Among 11 crystals of space group C2 that contain phosphorus, which one reaches a shear modulus of 39.41 GPa, within 3.00 GPa? Candidates are calculated one by one with SevenNet-l3i5 in SevenNet. From earlier calculations, the mean nearest-neighbour distance of each candidate is already known:

| candidate | mean nearest-neighbour distance (Å) |
|---|---|
| Al7As4P3 | 2.41 |
| Zn2Ge2AsP3 | 2.38 |
| Zn2Ge2As3P | 2.42 |
| Nb4As3P | 2.61 |
| Mg3Si2GeP6 | 2.34 |
| Nb4AsP3 | 2.55 |
| Au2AsPO8 | 1.71 |
| CdAu3P6 | 2.30 |
| Ga3In2P5 | 2.43 |
| Cu3Si2GeP6 | 2.28 |
| Sb2AsPO10 | 1.72 |

To pick the next candidate, it helps that earlier results for crystals of space group C2 that contain phosphorus show the shear modulus mostly rising with the mean nearest-neighbour distance: a larger mean nearest-neighbour distance tends to mean a higher shear modulus.

First up is Zn2Ge2AsP3, which gives 28.29 GPa. Since the result is below the target, I picked Nb4AsP3, with a larger mean nearest-neighbour distance of 2.55 Å, and got 96.67 GPa. Drawing a straight line through the last two points, the target sits near a mean nearest-neighbour distance of 2.41 Å. The closest remaining candidate is Al7As4P3 at 2.41 Å, which gives 35.20 GPa. Based on a straight line through the previous two results, a mean nearest-neighbour distance of about 2.42 Å should do it. That makes Zn2Ge2As3P (2.42 Å) the best choice left, and it gives 24.28 GPa. That moved away from the target for Zn2Ge2As3P, so the rule based on mean nearest-neighbour distance clearly has limits. To bring the value up, Ga3In2P5 is next, as its mean nearest-neighbour distance is larger (2.43 Å). The result is 37.60 GPa. With that, the search is over, since this crystal meets the target within tolerance.